Among 17 crystals of three elements, which one has a minimum direct gap of 4.61 eV, to within 0.20 eV? Candidates are calculated one after the other with LDA in GPAW 26.7.0. The crystal structures used in these calculations had previously been relaxed with PBEsol.

Each candidate is listed below together with its mean atomic mass, which is already known.

| candidate | structure | mean atomic mass (u) |
|---|---|---|
| Si4SnC5 | P3m1 | 29 |
| Si3GeSn2 | I-4m2 | 66 |
| Al3GaO6 | R-3 | 25 |
| Si3GeO8 | P-4 | 24 |
| Sc2GaN3 | I4/mmm | 34 |
| CdSnO3 | Cm | 56 |
| MgCd2S3 | I-4m2 | 58 |
| LiAlO2 | I4_1/amd | 16 |
| Mg2SiO4 | I-42d | 20 |
| TiNiSn | half-Heusler | 75 |
| Mg3CdF8 | C2/m | 28 |
| Ca2TeSe | R3m | 72 |
| NaLiC2 | Imm2 | 13 |
| Al5GaN6 | P3m1 | 24 |
| MgBe2N2 | P-3m1 | 14 |
| RbNaO | P4/nmm | 41 |
| ZnBeS2 | P3m1 | 35 |

Among crystals of three elements, a higher mean atomic mass has mostly been found together with a smaller minimum direct gap in earlier results, and the search is directed accordingly.

The first candidate is ZnBeS2, whose minimum direct gap comes out as 3.07 eV. This is too low, so a crystal with a lower mean atomic mass is chosen next: Mg2SiO4, with a mean atomic mass of 20 u. It gives 4.70 eV. With this result the search is complete after two runs. The crystal matches 4.61 eV within the tolerance.